Among 9 crystals of three elements, the aim was to find one with a Young's modulus of 29 GPa, within 3 GPa. Each candidate was calculated separately with PET-MAD-S 1.6+D3(BJ) in UPET.

Earlier calculations had given the mean nearest-neighbour distance for each candidate, as shown in the following table.

| candidate | structure | mean nearest-neighbour distance (Å) |
|---|---|---|
| Al4As3P | P-43m | 2.4076 |
| In6BAs7 | R3m | 2.5070 |
| Zr3Si3N8 | P-6 | 1.8269 |
| ZnPbSe2 | R3m | 2.5758 |
| Sr2CaF6 | P-3m1 | 2.4114 |
| GaInAs2 | Amm2 | 2.4965 |
| BiSbTe3 | Cm | 3.0440 |
| Al3Ga5Te8 | P3m1 | 2.5631 |
| Si2SnN4 | Imma | 1.8566 |

Among crystals of three elements, a larger mean nearest-neighbour distance had mostly come with a lower Young's modulus in earlier results, so this trend was followed when picking candidates.

For the first candidate, Al3Ga5Te8, the Young's modulus was 40 GPa. Since the result was above the target, I moved to a larger mean nearest-neighbour distance and took ZnPbSe2 (2.5758 Å). This gave 31 GPa. This was the crystal that was being looked for, so the search ended.